Screening of crystals of space group P-6m2 for a target band gap

A band gap of 1.672 eV, within 0.040 eV, is sought among 10 crystals of space group P-6m2. For this purpose, the candidates are calculated individually with GPAW 26.7.0 with local orbitals at the LDA level. Prior to these calculations, all structures had been relaxed with r2SCAN+rVV10.

Known values of the mean atomic mass are collected for every candidate in the table below.

```
candidate	mean atomic mass (u)
SiC	20
MgPbS2	74
ReWTe4	147
CdPbS2	96
HgPbS2	118
BePbS2	70
ScPbPI2	107
TaW3Se8	114
Ga2SeS	63
YPbPI2	116
```

For crystals of space group P-6m2, a higher mean atomic mass has been found in earlier results to go mostly with a smaller band gap, and the selection was guided accordingly.

The first candidate is BePbS2, for which a band gap of 1.094 eV is obtained. This result is too low, so a crystal with a lower mean atomic mass is taken next: SiC, with a mean atomic mass of 20 u. It gives 1.654 eV. This crystal is thus the one sought, and no further candidates were calculated. In total, two runs were made.